Crystals of space group F222 screened for a prescribed formation energy

The aim is to identify which of 10 crystals of space group F222 has a formation energy of -0.08 eV/atom within 0.01 eV/atom. Candidates are calculated one after another with PBEsol in the unnamed code. For all candidates, the mean atomic mass is available in advance, as listed below.

```
candidate	mean atomic mass (u)
TiTaSi4	56.9
ZrTiSi4	41.9
HfWSi4	79.1
HfTiSi2Ge2	71.3
Na4SeSO8	23.6
TiNbGe4	71.9
TiNbSi4	42.2
WSiGe	94.9
ZrFeN2Cl	42.1
TiVSi4	35.2
```

Among crystals of space group F222, earlier results show that the formation energy is mostly higher where the mean atomic mass is higher. The candidates are chosen with this in mind.

The search starts with TiNbSi4, which gives -0.67 eV/atom.

The last result falls short of the target. A candidate with a higher mean atomic mass is therefore calculated: HfWSi4 (79.1 u), which yields -0.46 eV/atom.

This result is below the target, so a crystal with a higher mean atomic mass is taken next: WSiGe, whose mean atomic mass is 94.9 u. It gives -0.08 eV/atom.

The search ends here, since this crystal reaches the target of -0.08 eV/atom within the tolerance after three runs.